### Locating the strain along [110] under uniaxial stress that yields a desired density for LaAlGe (I4_1md)

The aim is a density of 5.613 g/cm³ (tolerance 0.004 g/cm³) for LaAlGe (I4_1md), to be reached by varying the strain along [110] under uniaxial stress. Calculations use PBE in VASP. Runs can be carried out only at -0.75, 0, +0.75 and +1.5 %, with no intermediate settings.

A first calculation at +0.75 % returns 5.554 g/cm³. The value obtained so far is too low. It is known that stretching a crystal usually lowers its density, so the search moves to 0 % and obtains 5.583 g/cm³. From a straight line through the last two runs, the target lies near -0.78 %. Running at the nearest setting, -0.75 %, yields 5.614 g/cm³. The result is close enough to the target of 5.613 g/cm³, so no further runs are needed.